At what biaxial strain in the (0001) plane does Al2O3 (R-3c) get a band gap of 8.035 eV, within 0.080 eV? Calculations with HSE06@PBE in GPAW 26.7.0 answer that. Structures came from an earlier relaxation with PBE. Runs were only possible at -3, -1.5, 0, +1.5 and +3 %, so the answer is limited to those points.

A first run at 0 % yields 7.686 eV.

To see which way to go from a value that is too low, a second run at -1.5 % is needed. It gives 8.007 eV.

That is within tolerance of the target, so the search stops here.